To find a crystal among 11 crystals of space group R-3m with a minimum optical phonon frequency of 81.9 cm⁻¹ (within 4.0 cm⁻¹), I calculated candidates one at a time using PBEsol in SIESTA 5.4.2. The table lists the known mean atomic mass for each candidate.

```
candidate,mean atomic mass (u)
In,115
Ba2PBr,96
NiCu4,63
ZnAg3,97
SiGe,50
NaHF2,15
Ba2PCl,85
MgZnO2,30
Ba2PI,108
Mg2TeSe,64
Li6ZnCd,27
```

Earlier results for crystals of space group R-3m show that those with a higher mean atomic mass mostly have a lower minimum optical phonon frequency, which helps guide the choice.

1. I began with Ba2PBr and got a minimum optical phonon frequency of 70.8 cm⁻¹.
2. Too low. Moving to a lower mean atomic mass, the next candidate is Ba2PCl at 85 u, giving 77.4 cm⁻¹.
3. With the last result too low, NiCu4 follows (mean atomic mass 63 u, which is lower), and it gives 75.8 cm⁻¹.
4. Against expectation, NiCu4 lands further from the target, which shows that mean atomic mass isn't the only factor. To bring the value up, MgZnO2 is next, as its mean atomic mass is lower (30 u). The result is 176.9 cm⁻¹.
5. Since the result is above the target, I picked SiGe, with a higher mean atomic mass of 50 u, and got 82.0 cm⁻¹.

This crystal matches 81.9 cm⁻¹ within tolerance, which ends the search.